**Selecting from crystals of space group P3m1 by maximum atomic spin moment**

Among 10 crystals of space group P3m1, the search looks for a maximum atomic spin moment of 2.46 μB, within 0.20 μB. Each candidate receives its own calculation with LDA in CP2K. For each candidate, the volume per atom is already known from earlier calculations:

\begin{tabular}{lr}
\hline
candidate & volume per atom (Å³) \\
\hline
MgCoO2 & 11.27 \\
VGe2SbTe5 & 26.54 \\
MgMnO2 & 12.25 \\
VAsCl & 17.35 \\
ZrCr2MoN4 & 9.16 \\
Mn5HgTe4Se2 & 28.43 \\
NiCu & 10.55 \\
MgTiGe2Te5 & 26.32 \\
CoNiSbI & 21.33 \\
Co2Ni2SiGe & 10.51 \\
\hline
\end{tabular}

Among crystals of space group P3m1, a larger volume per atom mostly goes with a larger maximum atomic spin moment, according to earlier results. The search uses this to choose candidates.

A calculation for CoNiSbI, the first candidate, gives a maximum atomic spin moment of 1.77 μB. The value is too low, so MgTiGe2Te5, with a larger volume per atom of 26.32 Å³, comes next and gives 0.00 μB. MgTiGe2Te5 moves the result away from the target, which shows that the volume per atom alone does not decide the outcome. Since the value lies below the target, the search picks Mn5HgTe4Se2, whose volume per atom of 28.43 Å³ is larger. It gives 4.79 μB. By a linear estimate, the target corresponds to a volume per atom of about 27.40 Å³. Of the candidates left, VGe2SbTe5 with 26.54 Å³ comes closest and returns 2.56 μB. The search ends here, after four runs, with this crystal as the answer.